This section searches 12 crystals that contain oxygen for one with a maximum zone-centre phonon frequency without LO shift of 581.2 cm⁻¹. A deviation of 9.0 cm⁻¹ is allowed. Each candidate is calculated separately with SevenNet-l3i5 in SevenNet 0.13.0.

Earlier calculations provide the bulk modulus of all candidates. These values are listed below.

<table>
<tr><th>candidate</th><th>bulk modulus (GPa)</th></tr>
<tr><td>BaSrPb2O6 (P4/mmm)</td><td>106.65</td></tr>
<tr><td>Ba2HfNbO6 (P4/mmm)</td><td>160.34</td></tr>
<tr><td>Ca6SiSnO2 (P4/mmm)</td><td>61.29</td></tr>
<tr><td>Ba2NbRuO6 (Fm-3m)</td><td>165.58</td></tr>
<tr><td>Sr2CaSn3O9 (P4/mmm)</td><td>145.27</td></tr>
<tr><td>HfZnIn2O6 (R-3)</td><td>131.45</td></tr>
<tr><td>ScInO3 (Cm)</td><td>132.54</td></tr>
<tr><td>CaZnCdO3 (P3m1)</td><td>92.79</td></tr>
<tr><td>Ga2InBiO6 (R3)</td><td>148.01</td></tr>
<tr><td>KLaHf2O6 (Pmm2)</td><td>146.00</td></tr>
<tr><td>Mg4ZrGeO8 (C2/m)</td><td>133.10</td></tr>
<tr><td>Al2O3 (R-3c)</td><td>228.52</td></tr>
</table>

The choice of candidate follows earlier results. For crystals that contain oxygen, the bulk modulus and the maximum zone-centre phonon frequency without LO shift mostly rise together.

1. For the first run, I chose Ca6SiSnO2. Its calculated maximum zone-centre phonon frequency without LO shift is 305.8 cm⁻¹.
2. This is too low. The next choice is Ba2HfNbO6, which has a higher bulk modulus of 160.34 GPa. Its result is 643.4 cm⁻¹.
3. A linear estimate from the last two results gives a bulk modulus of about 142.09 GPa. The closest remaining candidate is Sr2CaSn3O9, at 145.27 GPa. Its result is 751.1 cm⁻¹.
4. The result for Sr2CaSn3O9 moved away from the target, against the rule of thumb. So the bulk modulus is not all that counts. The search continues. Since the value is too high, the search moves to a lower bulk modulus. The next candidate is CaZnCdO3, with 92.79 GPa. It gives 513.3 cm⁻¹.
5. The last two results define a straight line. On this line, the target lies at a bulk modulus of about 107.77 GPa. The next candidate is BaSrPb2O6, with 106.65 GPa. It gives 577.3 cm⁻¹.

The result lies within the tolerance. This crystal is the answer, found after five runs.